## The band gap of crystals of space group I-42d: locating a match

Which of 10 crystals of space group I-42d has a band gap of 4.667 eV, within 0.200 eV? We calculate the band gap one candidate at a time with LDA in GPAW 26.7.0. All structures were relaxed with PBEsol before these calculations.

For each candidate, the mean atomic mass is already known:

```
candidate  mean atomic mass (u)
CsInS2                       78
Mg2TiO4                      23
Zn2SiO4                      32
CuInS2                       61
KInS2                        55
ZnSnP2                       62
RbInS2                       66
Mg2SiO4                      20
ZnSnSb2                     107
CuBS2                        35
```

For crystals of space group I-42d, earlier results link a higher mean atomic mass mostly to a smaller band gap. We pick candidates with this in mind. We start with KInS2, which gives 1.746 eV. Too low, so we turn to a lower mean atomic mass and pick Mg2SiO4 (20 u). The result is 4.587 eV. The search ends with Mg2SiO4, which gives 4.587 eV and meets the target of 4.667 eV.